The search concerns which of 9 crystals of space group R-3c has a volume per atom of 13.6 Å³ to within 0.5 Å³. Candidates are evaluated one by one using PBE in VASP.

The mean atomic mass of each candidate, known beforehand, is listed below.

| candidate | mean atomic mass (u) |
|---|---|
| InRu3 | 104.51 |
| Ti2Cl3 | 40.42 |
| Si3O | 25.06 |
| Mg3H2 | 14.99 |
| Sr3O2 | 58.97 |
| Be | 9.01 |
| Ga2O3 | 37.49 |
| Bi2Br3 | 131.53 |
| Nb3Br2 | 87.71 |

Candidates are selected on the basis that, for crystals of space group R-3c, earlier results mostly link a higher mean atomic mass with a larger volume per atom.

Ti2Cl3 is calculated first and gives 18.0 Å³.

Since this result is too high, a crystal with a lower mean atomic mass is selected next: Mg3H2, with 14.99 u, which gives 13.7 Å³.

Mg3H2 gives 13.7 Å³ and thus meets the target, so no further candidates are calculated after two runs.